### Searching films with (110) faces that contain bromine for a given electron affinity

The question is which of 16 films with (110) faces that contain bromine has an electron affinity of 3.2 eV, within 0.1 eV. To answer it, the electron affinity is calculated with PBEsol in GPAW, one candidate after the other.

The mean nearest-neighbour distance of each candidate is known from earlier calculations and is listed below.

```
candidate,crystal structure,film,mean nearest-neighbour distance (Å)
NaBr(110),rock salt,12.5 Å,2.893
Rb2IBr(110),P4/mmm,17.7 Å,3.478
AgBr(110),–,"14 Å, Ag at the surface",2.778
Cs2Ga2Br3Cl3(110),Fmm2,11.3 Å,2.642
In2IBr(110),Amm2,9.8 Å,3.036
CsBrF(110),I4/mmm,6.1 Å,2.569
Cs3I2Br(110),P4/mmm,12.5 Å,3.730
Rb2CuBr2Cl2(110),Cmce,9.8 Å,2.599
Rb2Ag5Br7(110),–,"14 Å, Rb at the surface",2.842
Na2BrCl(110),P4/mmm,11.5 Å,2.830
Na2Ag5Br7(110),–,"14 Å, Na at the surface",2.813
RbBr(110),rock salt,14.5 Å,3.359
CuBr(110),zinc blende,4.0 Å,2.343
Cs5Br2Cl3(110),–,"14 Å, Br at the surface",3.523
CsBr(110),CsCl type,15.0 Å,3.643
Cs2PtBr6(110),Fm-3m,3.8 Å,2.716
```

Earlier results indicate that, for films with (110) faces that contain bromine, the electron affinity is mostly smaller where the mean nearest-neighbour distance is larger. The choice of candidates follows this pattern. For Rb2IBr(110), the first candidate, the calculated electron affinity is 1.7 eV. To bring the value up, the search moves to a smaller mean nearest-neighbour distance. With 2.893 Å, NaBr(110) is chosen, and it gives 2.3 eV. The result lies below the target. The next candidate therefore has a smaller mean nearest-neighbour distance: Cs2Ga2Br3Cl3(110), at 2.642 Å, which gives 4.7 eV. A linear estimate based on the last two results points to a mean nearest-neighbour distance of about 2.799 Å, and Na2Ag5Br7(110), the nearest remaining candidate at 2.813 Å, yields 3.3 eV. With this result, the search has found its crystal after four runs.